This section finds the biaxial strain in the (0001) plane at which Al6Ni (R-3m) has a volume per atom of 14.54 Å³, within 0.03 Å³. The runs use PBEsol in SIESTA. Values can be obtained at -3.6, -2.4, -1.2 and 0 %, but not in between.

The first setting is -1.2 %. It gives 14.78 Å³. So far the value is too high. It is known that stretching a crystal usually gives it more volume. The search therefore moves to -2.4 %, which gives 14.54 Å³. With this, the target is reached. Two runs were needed in total.